Setting the band gap of SnSiO4 (Pmmm) by adjusting the pressure

This page records a search for the pressure at which the band gap of SnSiO4 (Pmmm) comes to 2.415 eV, with a tolerance of 0.050 eV. All runs use PBE in GPAW. Any answer must be taken from the settings that can actually be run, which are 0, 5, 10 and 20 GPa.

The search begins with a run at 0 GPa, giving 1.457 eV. With the first run at the end of the available range and its result too low, the search can only move one way. Next is 10 GPa, which gives 1.955 eV. The linear estimate based on the last two results is about 19.2 GPa, so the next run is at 20 GPa, the nearest available setting. It gives 2.400 eV. This meets the target of 2.415 eV within the tolerance, so no further runs are needed.